Pressure required for a target minimum direct gap in YNbO4 (P2_1)

For YNbO4 (P2_1), the pressure is sought at which the minimum direct gap equals 2.742 eV to within 0.010 eV. The runs are done with PBEsol in ABINIT. The available settings are limited to 0, 1.5, 3 and 6 GPa.

The search starts at 0 GPa, which gives 2.899 eV. The starting setting lay at the limit of the range, and its value exceeded the target. All remaining candidates lay on one side of it. 1.5 GPa was tried next and gave 2.815 eV.

A linear estimate from the last two results puts the target near 2.8 GPa. The closest setting is 3 GPa, which gives 2.736 eV. The target of 2.742 eV is met within the tolerance, and the search is complete.

All runs are listed below in the order in which they were carried out.

```
pressure (GPa),minimum direct gap (eV)
0,2.899
1.5,2.815
3,2.736
```